The aim is to find the number of layers at which CdH2O2 (P-3m1) attains an effective electron mass of 0.444 mₑ, to within 0.007 mₑ. Calculations with rev-vdW-DF2 in VASP provide the answer. Runs are available at 1, 2, 3 and 4 layers and at no other settings.

A first run at 2 layers returns 0.343 mₑ. The first value is too low, but the way up is not yet clear. A run at 4 layers gives 0.295 mₑ.

The result moves away from the target. We turn to the other side, at 1 layer, and obtain 0.441 mₑ. This is within the tolerance of the target value, so the search ends.